### Search over share of Zn replaced by Co for a target gap between filled and empty levels in ZnS (zinc blende)

At which share of Zn replaced by Co does the gap between filled and empty levels of ZnS (zinc blende) come to 1.95 eV, within 0.07 eV? We answer this with r2SCAN runs in the unnamed code. The setup allows runs at 0, 6.25, 12.5 and 25 % and at no other settings.

The run at 12.5 % gives 1.55 eV. That is too low, and one run does not show which way to go. A second run at 0 % gives 2.70 eV. A straight line through the last two runs reaches the target at about 8.2 %. The nearest available setting is 6.25 %, and it gives 1.93 eV. The run at 6.25 % gives 1.93 eV, which meets the target of 1.95 eV. The search takes three runs.